### A worked example: pressure and the lattice parameter c of Ba2ZrTiO6 (P4/mmm)

The task is to find the pressure at which Ba2ZrTiO6 (P4/mmm) has a lattice parameter c of 7.9271 Å. A result within 0.0100 Å counts. We use PBEsol in Quantum ESPRESSO. We can only run the calculation at a fixed set of settings. These are 0, 4, 8, 12 and 16 GPa.

Our starting point is 0 GPa. There the value is 8.1296 Å. We are too high at the moment. Recall that pressure usually shortens the lattice parameters. This points us to 8 GPa, which gives 8.0158 Å. Fit a straight line to the last two points. The target falls at roughly 14.2 GPa. So we run at 16 GPa, the nearest setting. We get 7.9211 Å. That is within the tolerance, so the search ends.

Below, each run appears once, in the order in which it was made.

| pressure (GPa) | c (Å) |
|---|---|
| 0 | 8.1296 |
| 8 | 8.0158 |
| 16 | 7.9211 |